The minimum direct gap of CO2 (rutile) depends on the pressure. We look for the setting that gives 8.394 eV, within 0.020 eV. Each run uses sX-LDA in VASP. HSE06+D3 provides the relaxed structures. The calculations here start from them. Only a fixed set of settings is available: 0, 0.5, 1, 1.5 and 2 GPa.

The search starts at 0 GPa, with a result of 8.312 eV. With the first run placed at the extreme end of the range and its result too low, the search could only move in one direction. 1 GPa was therefore tried next, giving 8.473 eV. We draw a straight line through the last two results. It hits the target near 0.51 GPa. We run at 0.5 GPa, the closest setting, and get 8.392 eV. This lies within the tolerance of the target, so the search ends.